Suppose we want the mean nearest-neighbour distance of CdS (wurtzite) to be 2.5773 Å, give or take 0.0010 Å. What biaxial strain in the (0001) plane is needed? Calculations with PBE, using GPAW 26.7.0, will tell us. We are limited to a fixed set of settings here, namely -1, 0, +1 and +2 %, so no other values can be chosen.

At +1 %, the first run comes out at 2.5732 Å. With the value currently too low, we can use the fact that stretching a crystal usually moves its atoms apart. This points us to +2 %, which gives 2.5775 Å.

That is close enough to the target of 2.5773 Å, and we can stop. An interpolation between the runs suggests that exactly 2.5773 Å lies at about +1.95 %.